This search looks for the biaxial strain in the (0001) plane that gives Mo2Te2SeS (P3m1) a strain normal to the plane of 0.55 %. The tolerance is 0.10 %. Each run uses SevenNet-0+D3(BJ) in SevenNet. The search is limited to -1.5, -0.75, +0.75 and +1.5 %. Runs cannot be made at any other setting.

A first calculation at +1.5 % gives -1.02 %.

So far the result is too low. Since a crystal that is stretched in a plane usually gets thinner across it, the search moves to -0.75 %. That run gives 0.52 %.

The target is met. The search ends here, after two runs.